**Matching a set estimated Vickers hardness within a group of crystals of space group Pmm2**

An estimated Vickers hardness of 9.47 GPa, within 0.20 GPa, is sought among 14 crystals of space group Pmm2. Candidates are calculated one after another with r2SCAN in VASP 6.6.1.

The table lists the candidates with their bulk modulus. The values come from earlier calculations.

| candidate | bulk modulus (GPa) |
|---|---|
| In2AsP | 63 |
| SiGe | 84 |
| In4SbAsP2 | 58 |
| In4Sb3P | 48 |
| Al4SbAs2P | 73 |
| In4As3P | 61 |
| Ga4As3P | 77 |
| In2SbAs | 50 |
| AlGaIn2Sb4 | 50 |
| GaInAsP | 71 |
| Al4SbAs3 | 70 |
| AlGaIn2Sb2As2 | 56 |
| Ga4SbAs3 | 67 |
| Al4Sb3P | 62 |

The search was guided by earlier results for crystals of space group Pmm2. In these, the estimated Vickers hardness is mostly higher where the bulk modulus is higher.

The search starts with In4As3P. The result is 4.60 GPa. This falls short of the target. SiGe is chosen next, since its bulk modulus of 84 GPa is higher. The result is 9.49 GPa. The crystal meets the condition. The search took two runs.